### Finding a crystal with a wanted mean nearest-neighbour distance among crystals of space group P4/nmm

Which of these 11 crystals of space group P4/nmm reaches a mean nearest-neighbour distance of 2.7084 Å, to within 0.0300 Å? To find out, we run PBEsol calculations in VASP, one crystal after another.

We already have the mean atomic mass of all candidates. Here it is:

```
candidate  mean atomic mass (u)
CoNiSi4                    38.3
NaLaSO                     52.5
MnPtSb                    123.9
Pb2SeS                    131.4
NaHgSb                    115.1
RbCdP                      76.3
RbLiO                      36.1
NaMnSb                     66.6
LiPrSO                     49.0
Bi2Se2O                   118.4
MgAlSi                     26.5
```

For crystals of space group P4/nmm, earlier calculations suggest that mean atomic mass and mean nearest-neighbour distance tend to rise together. The choice of the next candidate follows this trend. Our first calculation is for Bi2Se2O, with a result of 2.5842 Å. Too low, so we pick a candidate with a higher mean atomic mass. Pb2SeS has 131.4 u and gives 2.9562 Å. The last two results, joined by a straight line, point to a mean atomic mass near 122.7 u. Running MnPtSb, whose mean atomic mass of 123.9 u is the nearest among those left, gives 2.6653 Å. This is where the search stops. Judging by the results and the guiding rule, a matching crystal would have a mean atomic mass somewhere between 123.9 u and 131.4 u. Among the candidates not yet tried, none lies there. The closest result so far is 2.6653 Å, for MnPtSb.